### Finding a crystal with a chosen mean nearest-neighbour distance among crystals of space group P-6m2

Among 11 crystals of space group P-6m2, one with a mean nearest-neighbour distance of 2.0354 Å, within 0.0500 Å, is to be found. Candidates are calculated one by one with rev-vdW-DF2 in CP2K 2026.2.

The following table gives the known mean atomic mass of each candidate.

| candidate | mean atomic mass (u) |
|---|---|
| TaMo3S8 | 60.4 |
| WSbF | 108.2 |
| BaLiBi | 117.8 |
| ScNbTe2Se2 | 91.8 |
| AlN | 20.5 |
| SiSnC2 | 42.7 |
| CaLuH2N | 46.2 |
| In2PN | 68.7 |
| WPBr | 98.2 |
| ZrTaSe2 | 107.5 |
| Ca3Te2Se | 75.7 |

For crystals of space group P-6m2, earlier results suggest that the mean nearest-neighbour distance tends to be larger when the mean atomic mass is higher. We let this guide the search.

1. For the first candidate, SiSnC2, we obtain a mean nearest-neighbour distance of 1.9533 Å.
2. The value falls short, which points to a crystal with a higher mean atomic mass. For TaMo3S8 (mean atomic mass 60.4 u) the calculation yields 2.4277 Å.
3. The linear estimate from the last two results is a mean atomic mass of about 45.8 u. We take CaLuH2N, whose mean atomic mass of 46.2 u is nearest, and obtain 2.2234 Å.

At this point the search stops without a match. From the results so far and the rule that guided the search, the crystal we want should have a mean atomic mass between 42.7 u and 46.2 u, yet none of the untried candidates falls in that range. The closest result came from SiSnC2, with 1.9533 Å.